## Ni2PtIrSi4 (Pm): adjusting biaxial strain in the (100) plane to reach a given strain normal to the plane

At what biaxial strain in the (100) plane does Ni2PtIrSi4 (Pm) have a strain normal to the plane of 0.918 %, to within 0.200 %? I find out with calculations in VASP 6.6.1, using PBE. Only the settings -2, -1, +1 and +2 % are open to calculation.

I start at +1 % and obtain −0.850 %. So far the result is too low. It is known that a crystal that is stretched in a plane usually gets thinner across it. This points me to −1 %, and that run gives 0.976 %. With this value inside the tolerance, the search is complete after two runs. Exactly 0.918 % would, by interpolation between the runs, lie at about −0.94 %.